**Finding the pressure that gives AlAs (zinc blende) the wanted lattice parameter a**

Question: which pressure brings the lattice parameter a of AlAs (zinc blende) to 5.6290 Å, within 0.0020 Å? We use PBEsol calculations in Quantum ESPRESSO to find out. Pick the setting from this list: 0, 0.5, 1, 1.5 and 2 GPa. Other values cannot be run.

Run 1 is at 0 GPa. We get 5.6795 Å. With 0.5 GPa we get 5.6666 Å. We chose this setting because the last value was too high and pressure usually shortens the lattice parameters.

We draw a straight line through the last two results. It meets the target at about 1.96 GPa. We run at 2 GPa, the closest setting we have, and get 5.6302 Å. This is close enough to 5.6290 Å. We stop after three runs.